Out of 10 crystals of space group Pnnm, we want the one with a volume per atom of 8.969 Å³, within 0.300 Å³. Calculations use PBEsol in Quantum ESPRESSO and treat one candidate at a time. The table lists the mean atomic mass of the candidates, which is known in advance.

\begin{tabular}{lr}
\hline
candidate & mean atomic mass (u) \\
\hline
CaI2 & 98.0 \\
CoSb2 & 100.8 \\
CuS2 & 42.6 \\
RuSe2 & 86.3 \\
SiGe & 50.4 \\
MnO2 & 29.0 \\
CrSb2 & 98.5 \\
FeTe2 & 103.7 \\
FeAs2 & 68.6 \\
FeSe2 & 71.3 \\
\hline
\end{tabular}

In earlier work on crystals of space group Pnnm, crystals with a higher mean atomic mass mostly had a larger volume per atom. We rely on this trend, within crystals of space group Pnnm, to pick the next candidate.

We start with FeSe2 and obtain 15.856 Å³.

That is too high, so the next candidate has a lower mean atomic mass: SiGe, with 50.4 u. It gives 21.209 Å³.

The value for SiGe departs from the target, contrary to the guide. The mean atomic mass is evidently not the only thing that matters, so we keep searching. Being too high, the value calls for a lower mean atomic mass. For MnO2, with 29.0 u, the result is 9.007 Å³.

This crystal matches the target of 8.969 Å³, and the search ends after three runs.